Which of 9 crystals of space group Fd-3m has an elastic constant C12 of 137 GPa, within 3 GPa? You calculate the elastic constant C12 for one candidate at a time with PBE in the unnamed plane-wave code.

Previous calculations supply the formation energy of all candidates, listed below.

```
candidate  formation energy (eV/atom)
AgSbO3                         -0.943
Ge2C                            0.849
MnTe2                          -0.222
MnSe2                          -0.478
La2Si2O7                       -2.823
SnS2                           -0.379
TaAgO3                         -1.951
MnO2                           -1.638
MnS2                           -0.572
```

We pick candidates with a simple rule that holds for crystals of space group Fd-3m: a higher formation energy usually comes with a lower elastic constant C12.

1. The search begins with MnSe2. The calculation yields an elastic constant C12 of 23 GPa.
2. The value is too low. Next is La2Si2O7, whose formation energy of -2.823 eV/atom is lower, and the result is 138 GPa.

The value is close enough to 137 GPa, so this crystal is the answer.